For 11 crystals of space group R-3m, the task is to find one whose transverse speed of sound equals 3.3 km/s within 0.1 km/s, by calculating the transverse speed of sound of single candidates in UPET with PET-MAD-S 1.6. The table below lists the mean nearest-neighbour distance of the candidates, as determined in earlier calculations.

| candidate | mean nearest-neighbour distance (Å) |
|---|---|
| ZnCu6 | 2.5337 |
| Zr2HfTa2N5 | 2.2328 |
| AlCd | 2.9678 |
| SnPb6Se7 | 3.0779 |
| V2GaC | 2.1865 |
| HfGe5N8 | 1.9370 |
| Mo2SiC | 2.2569 |
| ZrHf3N4 | 2.2580 |
| Ca3La3Pb2 | 3.5552 |
| RbYS2 | 2.9116 |
| Rb4ZnP2 | 2.9165 |

The choice of candidates is guided by earlier results for crystals of space group R-3m, in which a larger mean nearest-neighbour distance mostly goes with a lower transverse speed of sound.

HfGe5N8 was calculated first and yielded 4.5 km/s.

As the last result is too high, ZnCu6, with a larger mean nearest-neighbour distance (2.5337 Å), was calculated next and gave 2.4 km/s.

A straight line through the last two results put the target at a mean nearest-neighbour distance of about 2.2780 Å. Of the remaining candidates, ZrHf3N4 came nearest (2.2580 Å) and gave 3.3 km/s.

The value falls within the tolerance, so the search was stopped at this crystal.